### Longitudinal speed of sound of crystals that contain cobalt and selection of a candidate

For 13 crystals that contain cobalt, the task is to find one whose longitudinal speed of sound equals 6.38 km/s within 0.09 km/s, by calculating the longitudinal speed of sound of single candidates in UPET 0.3.1 with PET-OMat-S.

The mean atomic mass is known for all candidates, as shown in the table.

```json
[
  {"candidate": "Co4Mo4SiGe3", "structure": "P-43m", "mean atomic mass (u)": 72.1},
  {"candidate": "Co5NiP3", "structure": "Amm2", "mean atomic mass (u)": 49.6},
  {"candidate": "Nb3Co6NiW3", "structure": "Cm", "mean atomic mass (u)": 95.6},
  {"candidate": "FeCoNiPd", "structure": "Pmmm", "mean atomic mass (u)": 70.0},
  {"candidate": "Fe3Co4Ni2Ge3", "structure": "P-3m1", "mean atomic mass (u)": 61.5},
  {"candidate": "TiCoP", "structure": "half-Heusler", "mean atomic mass (u)": 45.9},
  {"candidate": "MnCoPd3Pt3", "structure": "P-4m2", "mean atomic mass (u)": 127.3},
  {"candidate": "Co2NiRuSi8", "structure": "C2/m", "mean atomic mass (u)": 41.9},
  {"candidate": "FeCo2Pd", "structure": "P4mm", "mean atomic mass (u)": 70.0},
  {"candidate": "GaFeCo2", "structure": "Heusler", "mean atomic mass (u)": 60.9},
  {"candidate": "Co4Ni3W", "structure": "P-4m2", "mean atomic mass (u)": 74.5},
  {"candidate": "Mn2Fe2Co10NiPd", "structure": "I4/mmm", "mean atomic mass (u)": 61.0},
  {"candidate": "Al3Co", "structure": "P6_3/mmc", "mean atomic mass (u)": 35.0}
]
```

The choice of candidates is guided by earlier results for crystals that contain cobalt, in which a higher mean atomic mass mostly goes with a lower longitudinal speed of sound.

The search begins with Co2NiRuSi8, giving 6.54 km/s. As the last result is too high, TiCoP, with a higher mean atomic mass (45.9 u), was calculated next and gave 7.48 km/s. Against the expected trend, TiCoP moved the value further from the target. Factors other than the mean atomic mass therefore play a part, and the search goes on. Since the value was above the target, Co4Ni3W was tried next, with a higher mean atomic mass of 74.5 u. The result was 5.60 km/s. A linear estimate from the last two points places the target near a mean atomic mass of 62.6 u. The closest remaining candidate is Fe3Co4Ni2Ge3, at 61.5 u, which yielded 4.76 km/s. The value obtained for Fe3Co4Ni2Ge3 runs counter to the rule of thumb, indicating that the mean atomic mass is not all that matters. The search is therefore continued. As the last result is too low, Co5NiP3, with a lower mean atomic mass (49.6 u), was calculated next and gave 6.33 km/s. This is within the tolerance of the target, so this crystal is the one sought, and the search was ended after five runs.